Among 12 crystals of space group R-3m, the aim is one with a transverse speed of sound of 3.496 km/s, within 0.100 km/s. Candidates are calculated one after another with MACE-MPA-0 in MACE.

Below is the mean atomic mass of each candidate, which is already known.

<table>
<tr><th>candidate</th><th>mean atomic mass (u)</th></tr>
<tr><td>CdPbSe2</td><td>119.39</td></tr>
<tr><td>NaAg7O4</td><td>70.17</td></tr>
<tr><td>NaLi3Nb4N8</td><td>32.97</td></tr>
<tr><td>CsPd2O3</td><td>65.62</td></tr>
<tr><td>Zn2Al3InO8</td><td>32.47</td></tr>
<tr><td>Zr2HfNbO8</td><td>48.49</td></tr>
<tr><td>Ti2CO</td><td>30.94</td></tr>
<tr><td>Hf2FePt3</td><td>166.34</td></tr>
<tr><td>LaNd</td><td>141.57</td></tr>
<tr><td>LiInO2</td><td>38.44</td></tr>
<tr><td>GaAuO2</td><td>74.67</td></tr>
<tr><td>Co2Ni3O5</td><td>37.39</td></tr>
</table>

Among crystals of space group R-3m, a higher mean atomic mass has mostly gone with a lower transverse speed of sound in earlier results. That guided the choice here.

1. The first candidate is GaAuO2, with a transverse speed of sound of 2.221 km/s.
2. The result is below the target, so I took Zn2Al3InO8, with a lower mean atomic mass of 32.47 u. It gives 4.052 km/s.
3. The linear estimate from the last two results is a mean atomic mass of about 45.28 u. The closest remaining candidate is Zr2HfNbO8, at 48.49 u, giving 3.472 km/s.

This is the crystal in question. The search is finished after three runs.